The search covers 8 sheets that contain antimony. The target is a minimum direct gap of 0.51 eV with a tolerance of 0.03 eV, and each candidate is calculated singly with rVV10 in the unnamed code. The mean nearest-neighbour distance of every candidate is known from earlier calculations. The following table collects these values.

| candidate | form | mean nearest-neighbour distance (Å) |
|---|---|---|
| Sb2Se3 | single layer | 2.7507 |
| SbS2 | 2 layers | 2.3451 |
| In2Bi2Sb2Te9 | 2 layers | 3.0399 |
| GeSb2Te3Se | single layer | 2.9640 |
| InGe2SbS5 | single layer | 2.6917 |
| GeSbTe3 | single layer | 2.7086 |
| Sb6Te4Se4S | 2 layers | 2.9479 |
| BiSbTeSe2 | turned 180°, Se over Se | 2.9543 |

In sheets that contain antimony, the minimum direct gap and the mean nearest-neighbour distance have mostly varied in opposite directions in earlier results. The search relies on this tendency when choosing candidates.

The search starts with BiSbTeSe2, which gives 0.78 eV. Too high a value calls for a larger mean nearest-neighbour distance. The candidate In2Bi2Sb2Te9, with 3.0399 Å, is calculated next and gives 0.30 eV. The last two results define a straight line that meets the target at a mean nearest-neighbour distance near 3.0025 Å. The candidate GeSb2Te3Se, with 2.9640 Å, comes closest. The calculation gives 0.74 eV. The search ends without a match. The results so far and the rule that guided the search put the mean nearest-neighbour distance of the wanted crystal between 2.9640 Å and 3.0399 Å. None of the untried candidates falls in that range. The closest result was that of In2Bi2Sb2Te9, at 0.30 eV.